This search targets a mean nearest-neighbour distance of 2.5709 Å, within 0.0010 Å, for Pt4SnSe10 (single layer). The variable is the biaxial strain in its plane, and PBE calculations in CP2K supply each value. Runs are available at 0, +1, +2 and +3 % and at no other settings.

Starting at 0 %, we find 2.5496 Å. The search now has a value that is too low. Because stretching a crystal usually moves its atoms apart, it turns to +2 %, and this run produces 2.5633 Å. A linear estimate places the target at about +3.1 %. Taking the nearest available setting, +3 %, we obtain 2.5704 Å. This is within the tolerance of the target value, so the search ends.